For ZrSn3S8 (single layer), we vary the strain along the line at right angles to a shortest lattice vector under uniaxial stress and calculate the electron affinity with PBE in GPAW 26.7.0 with local orbitals until it meets 5.843 eV, within 0.005 eV. The search is limited to the settings -1.5, -0.75, 0, +0.75 and +1.5 %.

The first run, at 0 %, gives 5.873 eV.

To find the direction after a result above the target, we run at +1.5 % and obtain 5.918 eV.

A linear estimate from the last two runs puts the target near -1.00 %. We run at -0.75 %, the closest available setting, and obtain 5.845 eV.

This value falls within the tolerance, and the search concludes.